Using PBEsol in the unnamed code, we search for the biaxial strain in the (001) plane at which the volume per atom of Ga2O3 (C2/m) comes to 10.41 Å³, allowing a deviation of 0.02 Å³. The calculations cover only the settings -3, -2, -1 and 0 %.

The first run, at -2 %, gives 10.28 Å³. The value so far is too low. Since stretching a crystal usually gives it more volume, the next run moves to 0 %, which gives 10.56 Å³. A straight line through the last two runs reaches the target at about -1.1 %. The nearest available setting is -1 %, and it gives 10.42 Å³. Here the result reaches the target of 10.41 Å³ within the tolerance, and the search ends.